Finding the share of Co replaced by Pd at which FeCo5 (Cm) reaches a target net spin moment per atom

The question addressed here is which share of Co replaced by Pd brings the net spin moment per atom of FeCo5 (Cm) to 0.85 μB, to within 0.05 μB, and it is answered by a series of r2SCAN calculations with VASP 6.6.1. Before these calculations, the crystal structures had been relaxed with PBEsol. Within the present set of calculations, the setting can take only the values 0, 20, 60, 80 and 100 %, and values in between are not accessible.

We begin at 20 %, where the calculation yields 1.70 μB. The first value is above the target, and to learn which direction to take, we perform a second run at 80 %, where the result is 1.09 μB. The last step went in the right direction but not far enough, so we continue further to 100 %, which gives 0.82 μB. With this value inside the tolerance, the search is complete after three runs.